For Mg2ZnHgTe3S (Pmm2), which biaxial strain in the (001) plane brings the strain normal to the plane to −0.687 %, within 0.100 %? We calculate it with r2SCAN, using VASP. The available runs are at -1, -0.5, +0.5 and +1 % only.

Run one, at −1 %: 1.305 %.

The current value is too high, and a crystal that is stretched in a plane usually gets thinner across it. So the next run uses +0.5 %. The result is −0.706 %. That is within the tolerance, so the search stops here.